Which of 13 crystals that contain potassium has a minimum direct gap of 2.88 eV, within 0.20 eV? We calculate the minimum direct gap for one candidate at a time with revTPSS in VASP 6.6.1. These calculations start from structures relaxed with PBEsol. The mean atomic mass of every candidate is already known and is listed below.

```
candidate	structure	mean atomic mass (u)
KBe2BO3F2	R-3c	17.10
K2TaNbO6	P4/mmm	44.80
KPd2O3	R-3m	49.99
KTaO3	R-3	53.61
KBe2BO3F2	R32	17.10
KLiBi2O6	R32	56.00
KCSN	Pbcm	24.29
KF	rock salt	29.05
CsKH2	R-3m	43.51
CsKSe	half-Heusler	83.66
KMgAs	P6_3mc	46.11
K2NaBiF6	P4/mmm	42.42
KLaHf2O6	Amm2	63.10
```

Within crystals that contain potassium, earlier results show that the minimum direct gap is mostly smaller when the mean atomic mass is higher. Candidates are chosen with this in mind.

For KF, the first candidate, the calculation gives 6.66 eV. This is too high, so the next candidate has a higher mean atomic mass: KLaHf2O6, with 63.10 u. It gives 3.86 eV. Since the value is above the target, the next choice is CsKSe, whose mean atomic mass is higher at 83.66 u. The result is 2.76 eV. The result matches the target of 2.88 eV, so this is the crystal sought. The search ends after three runs.